Which strain along [001] under uniaxial stress gives Ta3NbO10 (Pmm2) the wanted minimum direct gap

At what strain along [001] under uniaxial stress does the minimum direct gap of Ta3NbO10 (Pmm2) reach 2.578 eV, within 0.002 eV? Calculations with PBE in VASP 6.6.1 answer this. Runs are available only at 0, +1.5, +3 and +4.5 %.

At +1.5 %, the first result is 2.520 eV.

The result is too low. With only one point, the direction is unknown. A second run at 0 % gives 2.473 eV.

A straight line through the last two runs reaches the target at about +3.4 %. The nearest available setting is +3 %. It gives 2.573 eV.

The last step went the right way but not far enough. The next run is at +4.5 %, further on. It gives 2.578 eV.

This lies close enough to the target of 2.578 eV. The search stops after four runs.